Using PBEsol in VASP 6.6.1, we calculate the density of 10 crystals of space group Pm-3n one at a time until one reaches 16.8 g/cm³, within 0.5 g/cm³. For every candidate, the mean atomic mass is known in advance and is given in the following table.

```
candidate  mean atomic mass (u)
Sr                         87.6
Sn                        118.7
Ga                         69.7
Ta                        180.9
Nb                         92.9
Se                         79.0
Re                        186.2
Ca                         40.1
Ru                        101.1
Fe                         55.8
```

The choice of candidates is guided by earlier results for crystals of space group Pm-3n, in which a higher mean atomic mass usually came with a higher density.

We begin with Re, for which the calculation gives 20.9 g/cm³.

As the value is too high, the next candidate should have a lower mean atomic mass. For Sn, with 118.7 u, the calculation gives 7.3 g/cm³.

Drawing a straight line through the two most recent results, the target corresponds to a mean atomic mass of roughly 165.9 u. Of the candidates left, Ta (180.9 u) is nearest, and its result is 16.5 g/cm³.

Since this result falls within the tolerance, this is the crystal that was sought, found after three runs.